Band gap of WSe2 (P6_3/mmc) as a function of pressure

The aim is to find the pressure at which WSe2 (P6_3/mmc) has a band gap of 1.83 eV, within 0.01 eV. The band gap is calculated with PBEsol0 in PySCF. The geometries were taken from an earlier relaxation with PBE+D3(BJ). The available settings are limited to 0, 0.5, 1, 1.5 and 2 GPa.

At 0 GPa, the first run yields 1.97 eV. With the extreme setting already giving too high a value, only settings in one direction are left to test. Next is 0.5 GPa, with a result of 1.93 eV. Moving further in the same direction, to 1 GPa, gives 1.89 eV.

This step was in the right direction but too short. Continuing to 1.5 GPa gives 1.86 eV. A linear estimate from the last two runs places the target near 2.00 GPa. The closest setting that can be run is 2 GPa, and it gives 1.83 eV. The target value 1.83 eV is reached within the tolerance, which ends the search.